At which thickness of a film with (010) faces does the band gap of NbVO5 (Cm) equal 1.63 eV, within 0.03 eV? The question is answered by LDA calculations in VASP. Structural relaxation preceded these calculations and was performed with PBE. No settings other than 3.7, 5.6, 7.5 and 9.3 Å are accessible to calculation.

The first run, at 3.7 Å, gives 2.14 eV.

At the limit of the range the value obtained was higher than required. The search therefore moves inward to 7.5 Å, for which the calculation gives 1.92 eV.

The change was in the right direction but insufficient. Continuing to 9.3 Å gives 1.63 eV.

As this is within the tolerance of the target value, no further runs were made. The search required three runs.